We want the biaxial strain in the (001) plane that brings the strain normal to the plane of Si3Ge5Sn2 (I-4m2) to 1.9 %, give or take 0.2 %. Calculations with rSCAN, run in VASP 6.6.1, are used to find it. Runs can only be done at -2.4, -1.2, +1.2 and +2.4 %. Nothing in between is available.

We begin at +2.4 %, which gives -1.8 %.
Current result too low. Physically, a crystal that is stretched in a plane usually gets thinner across it. That points towards -1.2 %, which returns 0.9 %.
On a straight line through the last two results, the target would lie at about -2.5 %. The nearest setting to hand is -2.4 %. It gives 1.8 %.
That is near enough to 1.9 %. Search finished after three runs.